Which of 12 crystals that contain titanium reaches a Young's modulus of 321 GPa, within 6 GPa, is settled by calculation. With SevenNet-0 in SevenNet, the candidates are treated one at a time. Previous calculations provide the volume per atom for all candidates. They are shown in the table that follows.

| candidate | volume per atom (Å³) |
|---|---|
| Ti4CrFe2Cu (R3m) | 13.454 |
| GdY3Ti4O12 (Pm) | 11.812 |
| MgTiO3 (C2/c) | 11.905 |
| TiAl2Co2Ni (P-4m2) | 15.144 |
| ZrTi2MoSi8 (C222) | 14.638 |
| Ti3Pb2S2 (R-3m) | 20.470 |
| Ti4TaN5 (Immm) | 9.887 |
| Ca2ZrTiO6 (P4/mmm) | 13.083 |
| Ba3Ti2TaO9 (P-3m1) | 13.571 |
| TiIr2RuO8 (Cmm2) | 10.926 |
| TiNbInC (P6_3mc) | 15.636 |
| TiCo6Mo (P4/mmm) | 11.628 |

In earlier results for crystals that contain titanium, the crystals whose volume per atom is larger mostly have a Young's modulus that is lower. This trend guides the choice.

We begin with TiAl2Co2Ni and obtain 102 GPa.

The result lies below the target. We therefore turn to a crystal with a smaller volume per atom, namely Ti4TaN5 (9.887 Å³), and obtain 317 GPa.

This crystal satisfies the search, which ends here after two runs.